**Finding a target band gap among crystals that contain hydrogen**

Search among 11 crystals that contain hydrogen for a band gap of 3.03 eV, tolerance 0.20 eV. Each candidate run separately with r2SCAN in VASP 6.6.1.

Table of candidates with their known mean atomic mass:

| candidate | mean atomic mass (u) |
|---|---|
| Ti4H3 (P-42m) | 28 |
| HCl (I4/mmm) | 18 |
| KH3O2 (P2_1/c) | 12 |
| Hg8H (R-3m) | 178 |
| ZnH4C4O4 (C2) | 14 |
| La2H3 (P-3m1) | 56 |
| AlH3 (Pnnm) | 8 |
| LaH3O3 (P6_3/m) | 27 |
| ZrH3 (Cu3Au type) | 24 |
| MgH2 (rutile) | 9 |
| NaH (CsCl type) | 12 |

We pick using a trend seen before in crystals that contain hydrogen. Those with a higher mean atomic mass mostly have a smaller band gap. The trend is not assumed beyond crystals that contain hydrogen.

La2H3 first. Result: 0.00 eV. Too low a result points to a lower mean atomic mass, and AlH3, at 8 u, is calculated next, yielding 3.97 eV. Linear estimate for mean atomic mass: 19 u. HCl is closest among those left, with 18 u. Value 2.99 eV. This is the one. We stop here.